This memo sets out a search among 10 crystals that contain oxygen for a minimum direct gap of 4.387 eV within 0.100 eV, calculating one candidate at a time with r2SCAN in VASP.

For each candidate, the formation energy from previous calculations is tabulated below.

| candidate | formation energy (eV/atom) |
|---|---|
| K3NaTe2O6 (P-3) | -1.6575 |
| LaSn2BiO6 (R-3) | -1.7378 |
| Sr2Ca2As2O (Cmm2) | -1.8924 |
| Ta2PbBi2O9 (I4/mmm) | -2.2701 |
| LuAl2BiO6 (P4/mmm) | -2.8489 |
| ZrHfO4 (P4/nbm) | -3.8126 |
| Mg2SiH2O5 (Imm2) | -2.4644 |
| NbAlO4 (P2/c) | -3.1392 |
| CaAlAsO (P6_3mc) | -2.0947 |
| MgSn2O3 (Cmm2) | -1.7573 |

Among crystals that contain oxygen, a higher formation energy has generally gone with a smaller minimum direct gap in earlier results, and the search is steered accordingly.

CaAlAsO was calculated first and gives 2.964 eV. This is below the target, so a crystal with a lower formation energy was chosen next: LuAl2BiO6, whose formation energy is -2.8489 eV/atom. It gives 3.667 eV. The straight line through the two latest results meets the target at a formation energy of about -3.6213 eV/atom. Among the remaining crystals ZrHfO4, with -3.8126 eV/atom, is closest, and its result is 4.415 eV. This crystal fits the target, and the search stops here.